## Finding the biaxial strain in the (100) plane at which Cu2SnS3 (Cc) has a given volume per atom

We want the volume per atom of Cu2SnS3 (Cc) to be 19.18 Å³, within 0.04 Å³. The question is which biaxial strain in the (100) plane gives this. Calculations with PBEsol in VASP answer it. Only the following settings can be computed: -1.6, -0.8, 0, +0.8 and +1.6 %.

Start with 0 %. The calculation returns 19.56 Å³. The value so far is too high. We know that stretching a crystal usually gives it more volume. So the next setting is -0.8 %, on the side this points to. It gives 19.37 Å³. Draw a straight line through the last two results. It meets the target near -1.60 %. We run at -1.6 %, the closest setting. The result is 19.18 Å³. The result lies within the tolerance. We are done after three runs.

Here are the runs from this exercise, listed in the order they were made.

```json
[
  {"strain (%)": 0, "volume per atom (Å³)": 19.56},
  {"strain (%)": -0.8, "volume per atom (Å³)": 19.37},
  {"strain (%)": -1.6, "volume per atom (Å³)": 19.18}
]
```